We look for a crystal among 10 crystals that contain sulfur whose elastic constant C12 is 33.3 GPa, within 1.0 GPa. The elastic constant C12 is calculated with PET-OMat-S, using UPET, for one candidate after the other. For each candidate we already have the mean nearest-neighbour distance from previous calculations:

```
candidate   structure  mean nearest-neighbour distance (Å)
CdZnS2            R3m                               2.4111
Na2LiCuS2       P-6m2                               2.5355
Cd2TeS            R3m                               2.6469
Mg3Ag2S4        P-43m                               2.5441
NbMn2AlS6          R3                               2.4071
V2SeS           P-6m2                               2.4187
Ti6SeS5         P-6m2                               2.4913
Zn3Cd5Se7S        R3m                               2.5664
LiCu4S4         P-3m1                               2.2723
Sr2CoWS6        Fm-3m                               2.5452
```

For crystals that contain sulfur, a larger mean nearest-neighbour distance has mostly gone together with a lower elastic constant C12 in earlier results, and this helps us decide which candidate to try. For Ti6SeS5, the first candidate, the calculated elastic constant C12 is 59.1 GPa. Too high. The next choice is Cd2TeS, with a larger mean nearest-neighbour distance of 2.6469 Å, and it yields 30.9 GPa. Since the result is below the target, we look for a smaller mean nearest-neighbour distance. Zn3Cd5Se7S, at 2.5664 Å, gives 34.3 GPa. This result meets the tolerance, so this crystal is the one we wanted.